Among 8 crystals of space group C2, we are looking for a density of 6.8 g/cm³, within 0.3 g/cm³, calculating one candidate after another with r2SCAN+rVV10 in the unnamed code. Below is the mean atomic mass for every candidate, known before the search starts.

| candidate | mean atomic mass (u) |
|---|---|
| LaYNb2O8 | 45 |
| ZrCoSi2Ge2 | 59 |
| AuPtSn6Bi2 | 152 |
| YScAl3GaN6 | 31 |
| AuPd5C2 | 94 |
| AgBP2S6 | 37 |
| Li4ZrCO6 | 19 |
| Li4GeCO6 | 17 |

Among crystals of space group C2, a higher mean atomic mass has mostly gone with a higher density in earlier results, so that is our guide here. Our first calculation, for YScAl3GaN6, gives 5.1 g/cm³. The value is too low, so we went for ZrCoSi2Ge2, which has a higher mean atomic mass of 59 u. It gives 6.4 g/cm³. Since we fell short, the next candidate is AuPd5C2, whose mean atomic mass is higher at 94 u. It comes out at 11.7 g/cm³. After three runs, we have not found the crystal we were looking for. The results and the search rule point to a mean atomic mass between 59 u and 94 u, aiming at 6.8 g/cm³, yet no candidate left to try has a value there. Of everything computed, ZrCoSi2Ge2 came closest with 6.4 g/cm³.